The task is to find the biaxial strain in the (001) plane at which Sr3Ti2SnO9 (Cmmm) has a density of 5.497 g/cm³, within 0.009 g/cm³. The calculations use PBEsol in VASP 6.6.1. The available settings are limited to 0, +0.8, +1.6 and +2.4 %.

The search begins at 0 %, which gives 5.564 g/cm³.

So far the value is too high. It is known that stretching a crystal usually lowers its density. This points to +0.8 % as the next setting. The result is 5.501 g/cm³. The result is close enough to the target. No further runs are needed.